Looking through crystals of space group F-43m for a suitable transverse speed of sound

There are 14 crystals of space group F-43m to choose from, and the one wanted has a transverse speed of sound of 2.3 km/s, to within 0.1 km/s. Its transverse speed of sound is found by calculations with MACE-MPA-0 in MACE, done for one candidate after another.

The following table gives the mean atomic mass of all candidates, which is known beforehand.

```
candidate  mean atomic mass (u)
BaNaCePO6                 42.74
MgAl4CdO8                 26.62
AlAgRhRu                  84.71
ZnAl5O8                   23.45
MgSc4ZnO8                 28.39
TiSiO4                    23.32
NbCo4Mo                   70.76
TiAlIr4                  140.62
MnCoRuSi                  60.76
FeCo4CuS8                 43.69
TiCo4W                    77.91
LiCr4AlS8                 35.60
MgZnAl4S8                 32.44
LiAlPtSn                  86.93
```

Among crystals of space group F-43m, the transverse speed of sound has mostly been found to decrease as the mean atomic mass becomes higher in earlier results, so this helped decide which candidate to try next. For the first candidate, LiCr4AlS8, the calculated transverse speed of sound is 3.2 km/s. The result lies above the target, so MnCoRuSi is tried next, as its mean atomic mass is higher (60.76 u). It gives 3.5 km/s. The result for MnCoRuSi does not follow the rule of thumb and lies further from the target. This means that other things besides the mean atomic mass play a part, and the search goes on. Since the result is above the target, a crystal with a higher mean atomic mass is chosen next. This is LiAlPtSn, whose mean atomic mass is 86.93 u, and it gives 1.0 km/s. The last two results give a straight line. The target lies at a mean atomic mass of about 73.32 u. Of the candidates left, NbCo4Mo is closest (70.76 u). It gives 2.7 km/s. A linear estimate points to a mean atomic mass of about 74.56 u. Among the remaining crystals, TiCo4W is closest (77.91 u). For it, 2.8 km/s is found. Against the rule of thumb, TiCo4W gives a value further from the target. So the mean atomic mass is only a rough guide, and more candidates are tried. Since the result is above the target, a crystal with a higher mean atomic mass is chosen next. This is AlAgRhRu, whose mean atomic mass is 84.71 u, and it gives 2.3 km/s. This matches the target of 2.3 km/s within the tolerance, so the search among the crystals ends here.